Target: an effective electron mass of 0.099 mₑ, within 0.010 mₑ, among 12 crystals that contain magnesium. Candidates are calculated sequentially with AM05 in VASP. The geometries used here were obtained from an earlier relaxation with PBEsol.

For reference, the table below lists the band gap of every candidate, taken from earlier calculations.

| candidate | structure | band gap (eV) |
|---|---|---|
| Mg2SiGeO6 | R3 | 4.67 |
| Mg3Zn2O5 | R-3m | 2.42 |
| Mg2ZnCdO4 | P4mm | 0.68 |
| Mg2Ge2N3Cl3 | R3 | 1.91 |
| Mg2ZnGeO4 | P4mm | 0.70 |
| MgCd2Te2Se | P3m1 | 0.65 |
| MgZnCd4Te4Se2 | P3m1 | 0.56 |
| MgPb2Se2S | Cmc2_1 | 0.99 |
| MgHfO3 | I4/mcm | 2.13 |
| MgCd2Se2S | Cmc2_1 | 1.49 |
| MgZnSi2N4 | Pc | 3.58 |
| MgS | P6_3mc | 3.47 |

The choice of candidate is guided by earlier results for crystals that contain magnesium: in these, the band gap and effective electron mass mostly rise together, so a larger band gap points to a larger effective electron mass.

1. For the first candidate, MgZnSi2N4, the result is 0.353 mₑ.
2. Too high. The next choice is Mg2ZnCdO4, whose band gap of 0.68 eV is smaller, and it yields 0.251 mₑ.
3. The result lies above the target. We therefore move to a smaller band gap and try MgZnCd4Te4Se2 (0.56 eV), which gives 0.080 mₑ.
4. The result lies below the target. We therefore move to a larger band gap and try MgCd2Te2Se (0.65 eV), which gives 0.102 mₑ.

That matches the target within the tolerance, and the search stops.